Band gap of LiAlO2 (P4_12_12) as a function of biaxial strain in the (001) plane

The aim is to find the biaxial strain in the (001) plane at which LiAlO2 (P4_12_12) has a band gap of 7.08 eV, within 0.01 eV. Method: PBE0@PBE in GPAW 26.7.0. Structures had been relaxed with PBEsol before these calculations. Runs are possible only at the following settings: -1.6, -0.8, 0, +0.8 and +1.6 %.

The first run, at 0 %, gives 7.21 eV.

Too high. One point gives no direction, so the next run is at +0.8 %, with 7.14 eV.

A straight line through the two latest runs points to about +1.49 %. The run at +1.6 %, closest to it, gives 7.08 eV.

At +1.6 % the result is 7.08 eV, which meets the target of 7.08 eV after three runs.